At which biaxial strain in the (0001) plane does the mean nearest-neighbour distance of MgCdSiGeO6 (R3) come to 1.861 Å, within 0.003 Å? We answer this with PET-MAD-S 1.6 calculations in UPET 0.3.1. The available settings are -3, -1.5, 0, +1.5 and +3 %. No others can be used.

First run: at 0 %, the value is 1.872 Å. The value so far is too high. We know that stretching a crystal usually moves its atoms apart. The next setting is therefore -3 %. It gives 1.846 Å. From the last two runs, a straight line gives about -1.3 %. We take -1.5 %, the nearest setting. It returns 1.859 Å. The result is close enough to 1.861 Å. No further run is needed.